We asked at which biaxial strain in its plane the minimum direct gap of MgCdCl4 (single layer) reaches 4.029 eV, to within 0.008 eV, and answered this with PBE calculations in GPAW 26.7.0. The setting can take only the values 0, +0.8, +1.6 and +3.2 %, and no other values were available for the calculations.

The search begins at +1.6 %, with a result of 4.118 eV. The value is above the target. Since one run alone cannot tell us which way to go, we tried +3.2 % next and obtained 4.032 eV. That result lies within the tolerance, so the search stops after two runs.